The question here is the biaxial strain in the (010) plane at which MgCd4Te5 (Imm2) attains a volume per atom of 37.400 Å³, within 0.080 Å³, and it is answered by calculations with MACE-MPA-0 in MACE. Runs could be performed at 0, +1.2, +2.4 and +3.6 % and at no other settings.

At 0 %, the first run yields 36.391 Å³.

The value so far was too low. Since stretching a crystal usually gives it more volume, the next run moved to +2.4 %, which gave 37.432 Å³. That result is within the tolerance, and no further runs were needed.